Search over biaxial strain in the (010) plane for NiGe (Pnma). Target density: 8.259 g/cm³ within 0.007 g/cm³. Each run is an r2SCAN+SOC calculation in the unnamed plane-wave code. Calculations can be done for -0.8, 0, +0.8 and +1.6 % and for no other settings.

Starting point: +0.8 %. Result: 8.158 g/cm³. The value so far is too low. It is known that stretching a crystal usually lowers its density. So the next setting is 0 %. It gives 8.201 g/cm³. The last two points on a straight line give about -1.08 % for the target. The run goes to -0.8 %, the nearest option, and gives 8.254 g/cm³. The value is within the tolerance. The target was 8.259 g/cm³. Runs made: three runs.